The aim was a band gap of 0.32 eV for Bi2Te2S (R-3m), within 0.01 eV, by adjusting the strain along [11-20] under uniaxial stress. All runs were rev-vdW-DF2 calculations in Quantum ESPRESSO. The structures had already been relaxed with r2SCAN+rVV10 before any of these calculations. The calculations can only be run at -3, -2, -1 and 0 %.

The first run, at -3 %, gave 0.40 eV. The first run used a setting at one end of the range, and its result was too high. That leaves only the settings on one side, so I tried -1 % next, which gave 0.36 eV. That was the right direction but not far enough. Continuing to 0 % gave 0.32 eV. That falls within the tolerance, so no further runs were needed.